Picking a crystal by its change in volume per atom from point defects in crystals that contain silver

The goal is a change in volume per atom of 0.634 %, to within 0.090 %, among 12 point defects in crystals that contain silver. Candidates are calculated one after another with PET-MAD-S 1.6 in UPET. Table: distance to the site's neighbours of each candidate, from earlier calculations.

```
candidate   crystal structure                                                                defect  mean distance to neighbours (Å)
LiTi2Ag                  P4mm                                                              6.25% Hf                            2.982
AlAgSe2            I2_12_12_1   Cd-doped, −1.5% biaxial strain in the (100) plane, cell of 32 atoms                            2.679
Li3Ag3Sn2                Pmm2                                            In-doped, cell of 32 atoms                            2.957
Ag3AsO4                 P-43n                                            Sn-doped, cell of 32 atoms                            1.965
Cu3Ag3Sn2                Pmm2  Cd-doped, −0.75% biaxial strain in the (100) plane, cell of 32 atoms                            2.874
In2Ag3BiO6               C2/m                                            Al-doped, cell of 36 atoms                            1.958
Ta2Cu3Ag                 P3m1                                                                 25% W                            2.797
Mg2Ag                  I4/mmm                                            In-doped, cell of 27 atoms                            3.172
AgAu                  WC type                                                              12.5% Cd                            2.935
Li2AlAg                 F-43m                                            Zn-doped, cell of 32 atoms                            2.706
AlAgS2                   P3m1                                            Zn-doped, cell of 36 atoms                            2.408
CaAgGe                  P-62m                                                              11.1% In                            3.151
```

In earlier results for point defects in crystals that contain silver, distances to the site's neighbours and changes in volume per atom mostly rise together: a larger distance to the site's neighbours, a larger change in volume per atom. The selection follows this trend.

1. Starting with Zn-doped AlAgS2, the change in volume per atom comes out at -0.481 %.
2. The value falls short of the target, so the next candidate has a larger distance to the site's neighbours. Zn-doped Li2AlAg, at 2.706 Å, gives -0.303 %.
3. Too low, so next comes a crystal with a larger distance to the site's neighbours: LiTi2Ag with 6.25% Hf, at 2.982 Å. It gives 0.813 %.
4. Linear estimate: distance to the site's neighbours ≈ 2.938 Å. Closest remaining candidate: AgAu with 12.5% Cd, at 2.935 Å. Result: 0.634 %.

That is the crystal sought. Search complete after four runs.